The question here is at which biaxial strain in the (001) plane the volume per atom of Cd2Co3Cu3N2 (P-4m2) reaches 12.20 Å³, within 0.01 Å³. We answer it with PBE calculations in the unnamed plane-wave code. We were able to run the calculations at 0, +0.8, +1.6 and +2.4 %, and at no other settings.

The first run, at 0 %, gives 11.90 Å³. Because stretching a crystal usually gives it more volume, a result that is too low tells us which side of the range to try next. We therefore choose +1.6 % and obtain 12.09 Å³. Based on a linear estimate through the last two runs, the target should lie at about +2.53 %. At +2.4 %, the nearest available setting, the result is 12.20 Å³. The search is therefore complete after three runs.